A search of crystals of space group I4_1md for a given Debye temperature

Calculations with PET-OMat-S in UPET are used to search 10 crystals of space group I4_1md for one with a Debye temperature of 431.1 K, within 10.0 K. Only one candidate is calculated at a time. The following values of the mean nearest-neighbour distance are available from earlier calculations.

\begin{tabular}{lr}
\hline
candidate & mean nearest-neighbour distance (Å) \\
\hline
ZrNbCN & 2.24 \\
TaP & 2.53 \\
TiNbCN & 2.15 \\
HfNbCN & 2.24 \\
WMoC & 2.06 \\
YRhAs & 2.64 \\
TaAs & 2.62 \\
NbVO4 & 1.99 \\
TaNbO4 & 2.02 \\
NbAs & 2.64 \\
\hline
\end{tabular}

Earlier results for crystals of space group I4_1md show a tendency for a larger mean nearest-neighbour distance to go with a lower Debye temperature, and this tendency guides the search.

The first candidate is TaNbO4, and its Debye temperature is found to be 532.2 K.

Since the result exceeds the target, the next candidate should have a larger mean nearest-neighbour distance. ZrNbCN is chosen (2.24 Å), and 667.4 K is obtained.

For ZrNbCN, the value departs from the target instead of approaching it, which shows that the mean nearest-neighbour distance is not the only factor. The search goes on. A value above the target calls for a crystal with a larger mean nearest-neighbour distance. The choice falls on YRhAs (2.64 Å), which yields 236.2 K.

From a linear estimate based on the last two results, the target should be met at a mean nearest-neighbour distance near 2.46 Å. The closest candidate left is TaP, with 2.53 Å, for which 427.6 K is obtained.

The search is concluded here, as this crystal gives the required value.